The task is to identify which of 11 crystals of space group Imm2 has a formation energy of -1.41 eV/atom, within 0.07 eV/atom. The formation energy is calculated with PBEsol in Quantum ESPRESSO, one candidate at a time.

The candidates and their mean nearest-neighbour distance, as known from earlier calculations, are given in the table below.

| candidate | mean nearest-neighbour distance (Å) |
|---|---|
| Al2GaAs2P | 2.396 |
| AlGa2SbAs2 | 2.499 |
| CsRbPbI5Br | 3.149 |
| ScGaCu2O4 | 1.880 |
| ZrNbVN3 | 2.129 |
| NaTi2O4 | 1.943 |
| Zn2CdSe2S | 2.423 |
| Al2GaP3 | 2.362 |
| GaIn4Sb3As2 | 2.628 |
| Al2SeS2 | 2.305 |
| ZrMoP2 | 2.490 |

Among crystals of space group Imm2, a larger mean nearest-neighbour distance has in earlier results mostly gone with a higher formation energy, and the selection is guided accordingly.

Starting with CsRbPbI5Br, one obtains a formation energy of -1.05 eV/atom. The value is above the target. A smaller mean nearest-neighbour distance is therefore sought, and GaIn4Sb3As2 (2.628 Å) is calculated next, giving -0.12 eV/atom. For GaIn4Sb3As2 the result departs from the target rather than approaching it. The mean nearest-neighbour distance therefore cannot be the sole guide, and further candidates are examined. As the result exceeds the target, the next candidate should have a smaller mean nearest-neighbour distance. ZrNbVN3, at 2.129 Å, is chosen and yields -1.41 eV/atom. This result matches the target within the tolerance, so the crystal is the one being looked for. The search required three runs.